At which strain along [0001] under uniaxial stress would the effective hole mass of WMoSe3S (P3m1) come to 0.916 mₑ, within 0.010 mₑ? This was determined by LDA calculations in GPAW 26.7.0. The crystal structures had been relaxed with rev-vdW-DF2 before these calculations. The workflow allowed runs at -3, -1.5, 0, +1.5 and +3 % and at no other settings.

The first run, at +1.5 %, gave 0.981 mₑ. The value was above the target. Since one run gave no direction, a second run followed at -1.5 %, giving 0.848 mₑ. Following a straight line through the last two points, the target was expected at about 0.0 %. The next run, at 0 %, gave 0.916 mₑ. With the result within the tolerance around the target of 0.916 mₑ, the search was complete after three runs.